At which pressure does the mean nearest-neighbour distance of Al3InN4 (P3m1) come to 1.893 Å? The tolerance is 0.002 Å. To answer this, I ran PET-OMat-S calculations in UPET. The calculations can only be done at 0, 5, 10 and 15 GPa.

I started at 5 GPa. This gives 1.909 Å. So far the result is too high. Since pressure usually brings the atoms closer together, the next setting should be 15 GPa. The run with 15 GPa gives 1.881 Å.

A linear estimate from the last two runs puts the target near 10.7 GPa. The closest setting I can use is 10 GPa. The result there is 1.894 Å. The target is met at 10 GPa. The value there is 1.894 Å. The whole search used three runs.

Here are all the runs in the order they were carried out.

```
pressure (GPa)	mean nearest-neighbour distance (Å)
5	1.909
15	1.881
10	1.894
```